Among 9 crystals that contain sodium, which one has a maximum zone-centre phonon frequency without LO shift of 585.5 cm⁻¹ to within 20.0 cm⁻¹? I find out by calculating candidates one by one with PBEsol, in the unnamed plane-wave code. The following table collects the volumes per atom of the candidates, taken from earlier calculations.

| candidate | volume per atom (Å³) |
|---|---|
| NaAu2 (cubic Laves) | 19.783 |
| NaLaTi2O6 (P4/mmm) | 11.537 |
| Na3CrCl6 (P-31c) | 23.909 |
| Na2PbO2 (P2_12_12_1) | 16.683 |
| KNaTa2Se6 (P4/mmm) | 25.526 |
| Na5AgTe3 (P-62m) | 32.304 |
| Na2OsBr6 (Fm-3m) | 28.101 |
| NaHg2 (P6/mmm) | 23.206 |
| NaAu2 (P6/mmm) | 18.585 |

In earlier results for crystals that contain sodium, crystals with a larger volume per atom mostly had a lower maximum zone-centre phonon frequency without LO shift. I rely on this when picking the next candidate.

Beginning with NaAu2 (cubic Laves), I get 207.8 cm⁻¹.

That is too low, so I turn to a crystal with a smaller volume per atom: NaLaTi2O6, whose volume per atom is 11.537 Å³. It gives 773.5 cm⁻¹.

A linear estimate from the last two results places the target near a volume per atom of 14.277 Å³. The closest remaining candidate is Na2PbO2 (16.683 Å³). It gives 528.6 cm⁻¹.

After three runs, I have not found a suitable crystal. The results and the search rule place the volume per atom of the wanted crystal between 11.537 Å³ and 16.683 Å³, and no candidate left untried lies in that interval. The nearest value I obtained was 528.6 cm⁻¹, for Na2PbO2.